At which strain along the line at right angles to a shortest lattice vector under uniaxial stress does TiSeS (single layer) reach a mean nearest-neighbour distance of 2.4277 Å, to within 0.0006 Å? This is settled by PBEsol calculations run in VASP. Of all possible settings, only -2.4, -1.2, 0, +1.2 and +2.4 % can be used in a run.

First run at +2.4 %: 2.4396 Å. With the value too high and the fact that stretching a crystal usually moves its atoms apart, 0 % is the next setting to run. It yields 2.4344 Å. The target should fall at about −3.1 %, going by a straight line through the last two runs. −2.4 % is the nearest available choice and gives 2.4276 Å. This meets the tolerance. Search finished.